We want to find the biaxial strain in the (0001) plane at which MgI2 (CdI2 type) has a minimum direct gap of 4.732 eV, give or take 0.009 eV. To find it, we run r2SCAN+D3(BJ) calculations in GPAW. Before these calculations, all structures were relaxed with PBE+D3(BJ). The available settings are limited to -2, -1, 0, +1 and +2 %.

We start at 0 % and get 4.623 eV.

Too low so far. To see which way the value moves, we make a second run at −2 %, which gives 4.729 eV. The result falls within the tolerance, so the search is finished after two runs.